Share of Cl replaced by F as a control on the mean nearest-neighbour distance of Cs2InAgCl6 (Fm-3m)

For Cs2InAgCl6 (Fm-3m), the question is which share of Cl replaced by F yields a mean nearest-neighbour distance of 2.495 Å within 0.030 Å. Calculations with PBEsol, carried out in VASP 6.6.1, provide the answer. It should be kept in mind that the calculations were restricted to 0, 33.3, 66.7, 83.3 and 100 %.

A first calculation at 0 % gives a value of 2.772 Å. A value that is too high at the very end of the range leaves only one direction open. The search accordingly moves to 66.7 %, where the result is 2.431 Å.

With the target between the values at 0 % and 66.7 %, a run at the intermediate setting 33.3 % follows. It yields 2.601 Å. No available setting meets the target of 2.495 Å within the tolerance. The results for the neighbouring settings 33.3 % and 66.7 % bracket it, but both miss. Of the two, 66.7 % comes closest, giving 2.431 Å, and linear interpolation places the target at roughly 54 %.